Finding the biaxial strain in the (11-20) plane at which GeSiC2 (R3m) reaches a chosen volume per atom

Using VASP with PBEsol, several runs were made to find the biaxial strain in the (11-20) plane at which GeSiC2 (R3m) has a volume per atom of 11.468 Å³, allowing a difference of 0.050 Å³. Only a fixed set of settings is available for the runs, namely -3.6, -2.4, -1.2 and 0 %.

A first run is made at -2.4 %, and it gives 11.093 Å³. At this stage the value is too low. Since stretching a crystal usually gives it more volume, the search moved to 0 %, and the calculation there gave 11.555 Å³. The target lies between the results at -2.4 % and 0 %, so the next run is at -1.2 %, between the two. It gives 11.320 Å³. Between -1.2 % and 0 % there are no further settings to try, and the target of 11.468 Å³ lies between their results without either being within the tolerance. The closest result is 11.555 Å³, obtained with 0 %. A straight line between the two points crosses the target at about -0.4 %.